At what shear strain between [110] and [001] does the Fermi velocity of Mn2CoAu (P4/mmm) come to 4.64 ×10⁵ m/s, within 0.01 ×10⁵ m/s? To answer this, we carried out PBEsol calculations with VASP. Only the settings 0, +1.8, +3.6 and +5.4 % are accessible in these calculations.

At 0 %, the first calculation yields 4.71 ×10⁵ m/s. Because the first run was made at an extreme setting and its value came out too high, the search can move in one direction only. With +1.8 %, the result is 4.68 ×10⁵ m/s. The linear estimate based on the last two runs is about +4.2 %. At +3.6 %, the nearest setting available, the result is 4.62 ×10⁵ m/s. The target of 4.64 ×10⁵ m/s lies between the results for the neighbouring settings +1.8 % and +3.6 %, but neither result is within the tolerance. The closest is +3.6 %, with 4.62 ×10⁵ m/s. A straight line between the two results reaches the target at about +3.0 %.